## KBaZrNbO6 (F-43m): setting mean nearest-neighbour distance by biaxial strain in the (001) plane

Goal: find the biaxial strain in the (001) plane at which the mean nearest-neighbour distance of KBaZrNbO6 (F-43m) reaches 2.1569 Å, within 0.0010 Å. Calculations with LDA in SIESTA 5.4.2. The grid of settings is fixed at -0.8, 0, +0.8 and +1.6 %, so every run has to use one of these.

First run at 0 % gives 2.1701 Å.
As stretching a crystal usually moves its atoms apart, a value that is too high calls for a step toward -0.8 %. That run gives 2.1576 Å.
That meets the target of 2.1569 Å within tolerance. Search closed after two runs.